Finding the biaxial strain in the (100) plane that gives W2Se3S (C2/m) its wanted band gap

At which biaxial strain in the (100) plane does the band gap of W2Se3S (C2/m) reach 0.869 eV, within 0.020 eV? Calculations with r2SCAN+D3(BJ) in VASP answer this. The available runs use 0, +1, +2 and +3 %, and nothing lies in between.

The search begins at 0 %, which gives 1.050 eV.

The search starts at the end of the available range, but the value there is too high. As a result, every remaining candidate lies on one side, and +1 % comes next. It yields 0.999 eV.

A linear estimate from the last two runs puts the target near +3.5 %. We run the nearest available setting, +3 %, and obtain 0.698 eV.

Drawing a straight line through the last two results, we expect the target at about +1.9 %. The closest setting we can use is +2 %, which yields 0.860 eV.

The search ends here, since the result matches 0.869 eV within the tolerance.

The table below lists every run described above, in the order in which we make them.

| strain (%) | band gap (eV) |
|---|---|
| 0 | 1.050 |
| 1 | 0.999 |
| 3 | 0.698 |
| 2 | 0.860 |